Here the task is to pick, out of 12 films with (11-20) faces, one whose surface energy is 0.63 J/m², within 0.02 J/m². Each candidate is run separately with Stillinger-Weber in LAMMPS 22 Jul 2025. From earlier calculations, the mean nearest-neighbour distance of each candidate is already known:

```
candidate,crystal structure,film,mean nearest-neighbour distance (Å)
Zn2Cd3Te3S2(11-20),R3m,8.5 Å,2.5598
Cd3SeS2(11-20),P3m1,8.5 Å,2.5404
ZnHgTeS(11-20),R3m,8.6 Å,2.4740
Zn5Se2S3(11-20),R3m,7.9 Å,2.3695
Zn3Te2Se(11-20),P3m1,8.4 Å,2.5484
ZnS(11-20),R3m,9.6 Å,2.3394
Zn2TeSe(11-20),R3m,8.3 Å,2.5066
Zn2SeS(11-20),R3m,7.9 Å,2.3800
CdHg4S5(11-20),R3m,8.3 Å,2.5328
HgZnTe2(11-20),R3m,11.1 Å,2.6803
ZnHgTeSe(11-20),R3m,8.6 Å,2.5503
Zn5Te3Se2(11-20),R3m,8.4 Å,2.5440
```

Earlier results for films with (11-20) faces show that those with a larger mean nearest-neighbour distance mostly have a lower surface energy, which helps guide the choice.

First up is Zn3Te2Se(11-20), which gives 0.75 J/m². Too high. Moving to a larger mean nearest-neighbour distance, the next candidate is ZnHgTeSe(11-20) at 2.5503 Å, giving 0.63 J/m². It falls within the tolerance, so the crystal has been found.